Crystals that contain tin: search by volume per atom

The goal is a volume per atom of 17.25 Å³, within 0.30 Å³, among 12 crystals that contain tin. We calculate candidates one by one with HSEsol in the unnamed code. For each candidate we already know the mean atomic mass, as listed below.

<table>
<tr><th>candidate</th><th>structure</th><th>mean atomic mass (u)</th></tr>
<tr><td>Cu2AgSn3</td><td>R-3c</td><td>98.52</td></tr>
<tr><td>CuSn</td><td>NiAs type</td><td>91.13</td></tr>
<tr><td>V2Sn</td><td>I4/mmm</td><td>73.53</td></tr>
<tr><td>InCuSn</td><td>half-Heusler</td><td>99.03</td></tr>
<tr><td>CuAg2Sn3</td><td>R-3c</td><td>105.90</td></tr>
<tr><td>LiInSn</td><td>half-Heusler</td><td>80.16</td></tr>
<tr><td>CuAg5Sn6</td><td>R-3</td><td>109.60</td></tr>
<tr><td>Fe2PtSn</td><td>F-43m</td><td>106.37</td></tr>
<tr><td>CuPd2Sn</td><td>P4/mmm</td><td>98.77</td></tr>
<tr><td>AgSn</td><td>NiAs type</td><td>113.29</td></tr>
<tr><td>InAuSn</td><td>half-Heusler</td><td>143.50</td></tr>
<tr><td>Ti3Sn</td><td>Cu3Au type</td><td>65.58</td></tr>
</table>

The choice of candidates follows earlier results for crystals that contain tin, in which those with a higher mean atomic mass mostly show a larger volume per atom.

Our first calculation, for Cu2AgSn3, yields 19.67 Å³.

Since the value is too high, we try CuSn, which has a lower mean atomic mass (91.13 u). It gives 18.18 Å³.

From the last two points, a straight line gave about 86.52 u for the mean atomic mass at the target. LiInSn, with 80.16 u, was nearest among those left and gave 21.94 Å³.

The result for LiInSn runs against the rule of thumb, so other factors besides the mean atomic mass play a part. Since the value is too high, we try Ti3Sn, which has a lower mean atomic mass (65.58 u). It gives 17.33 Å³.

That makes this crystal the one we want, and we stop here.